### A target band gap among crystals of four elements

Among 8 crystals of four elements, we seek one with a band gap of 3.0 eV within 0.1 eV. The calculations use PBE+D3 as implemented in ABINIT, one candidate at a time. Before computing these properties, we relaxed each structure with PBE. We list the candidates together with their known mean atomic masses.

```json
[
  {"candidate": "Al3Ga3As4P2", "structure": "P-4m2", "mean atomic mass (u)": 54},
  {"candidate": "BeCd3Te2Se2", "structure": "P3m1", "mean atomic mass (u)": 95},
  {"candidate": "Zn2GeSnO6", "structure": "R3", "mean atomic mass (u)": 42},
  {"candidate": "Ag2SnPbSe4", "structure": "I-4", "mean atomic mass (u)": 107},
  {"candidate": "Be3Cd3Se2S4", "structure": "P3m1", "mean atomic mass (u)": 54},
  {"candidate": "MgCd3Te2Se2", "structure": "P3m1", "mean atomic mass (u)": 97},
  {"candidate": "Cs2Ba2Br3Cl3", "structure": "P-4m2", "mean atomic mass (u)": 89},
  {"candidate": "SiGe3N4O2", "structure": "P1", "mean atomic mass (u)": 33}
]
```

Earlier results for crystals of four elements show that a higher mean atomic mass mostly goes with a smaller band gap. This trend guides the choice of candidates. We start with Al3Ga3As4P2, which gives 1.2 eV. The value lies below the target, so we move to a lower mean atomic mass. SiGe3N4O2 has 33 u and gives 3.1 eV. This crystal is therefore the one sought, and the search ends.